### The density of crystals of four elements: a search for a target value

There are 9 crystals of four elements to choose from. The aim is a density of 10.70 g/cm³, within 0.20 g/cm³. Candidates are calculated one after the other with PBE in VASP.

We already know the mean atomic mass of all candidates. It is listed below.

```
candidate,structure,mean atomic mass (u)
VInS2O2,Cmmm,43.6
K2RuBr3Cl3,R3m,58.4
Ni4AgAuSn2,P4/mmm,97.1
Li4Cu2GeSb,P-4m2,43.7
MoTeSeO9,Amm2,37.2
CoNiPCl,P3m1,46.0
ZrHf3Si4S4,I4mm,72.3
AlIn4AsP4,Imm2,68.5
Sr2Hf3PbO9,P4/mmm,70.8
```

Earlier results for crystals of four elements show a pattern. Those with a higher mean atomic mass mostly have a higher density. This guides the choice of candidates. The search starts with Sr2Hf3PbO9, which gives 8.27 g/cm³. The result lies below the target. We therefore turn to a crystal with a higher mean atomic mass: Ni4AgAuSn2, at 97.1 u. Its value is 10.84 g/cm³. The search is complete after two runs. This is the crystal sought.